The target here is a mean nearest-neighbour distance of 2.0602 Å for ZrO2 (I4_1/amd), accepted within 0.0020 Å. Runs at different values of the biaxial strain in the (001) plane are calculated with r2SCAN in the unnamed plane-wave code until one meets it. The set of settings for which runs can be carried out is fixed to -1, 0, +1 and +2 %.

A first run is made at 0 %. It gives 2.0731 Å. So far the value is too high. It is known that stretching a crystal usually moves its atoms apart, and this points to -1 % as the next setting. The run there returns 2.0600 Å.

With this result inside the tolerance, the workflow stops, having used two runs in total. From an interpolation between the calculated runs, the value of exactly 2.0602 Å corresponds to about -0.98 %.